Finding the biaxial strain in the (001) plane that gives Fe5SiB2 (I4/mcm) a chosen density

For Fe5SiB2 (I4/mcm), we look for the biaxial strain in the (001) plane at which the density comes to 7.197 g/cm³, within 0.008 g/cm³. Each run is a calculation with PET-OMat-S in UPET 0.3.1. Calculations are available only at the following settings: -2.4, -1.6, -0.8 and 0 %.

A first run at -0.8 % yields 7.098 g/cm³.

The value so far is too low. Since stretching a crystal usually lowers its density, the next setting should lie on the side this indicates, so we try -2.4 %. It gives 7.197 g/cm³.

This is within the tolerance of the target, so the search ends here.